## A screen of crystals of four elements by estimated Vickers hardness

Here the question is which of 10 crystals of four elements gives an estimated Vickers hardness of 6.84 GPa. A deviation of 0.10 GPa is allowed. The estimated Vickers hardness is calculated candidate by candidate, using PET-OMat-S in UPET 0.3.1. The table below shows the formation energy for each candidate. These values come from earlier calculations.

| candidate | structure | formation energy (eV/atom) |
|---|---|---|
| Ga3In4Sb6As | R3m | -0.125 |
| Ga6Sb3AsP2 | P31m | -0.199 |
| AlIn2B2Sb5 | C222_1 | 0.253 |
| Ga2InBSb4 | Pmm2 | 0.129 |
| AlGa2AsN2 | Imm2 | -0.417 |
| Ga2In3As3P2 | Imm2 | -0.263 |
| Al4GaAsP4 | Cm | -0.557 |
| Al2Ga3As4P | Cm | -0.408 |
| AlGaBAs3 | P3m1 | -0.084 |
| GaIn5As3P3 | P31m | -0.235 |

Earlier results cover crystals of four elements. In them, the estimated Vickers hardness is mostly lower where the formation energy is higher. This helps decide which candidate to try.

1. The first candidate is Al2Ga3As4P. Its estimated Vickers hardness comes out at 6.14 GPa.
2. The value falls short. So the search moves to a lower formation energy. Next is Al4GaAsP4, with -0.557 eV/atom. It yields 6.87 GPa.

The value lies within the tolerance. The crystal we wanted has been found.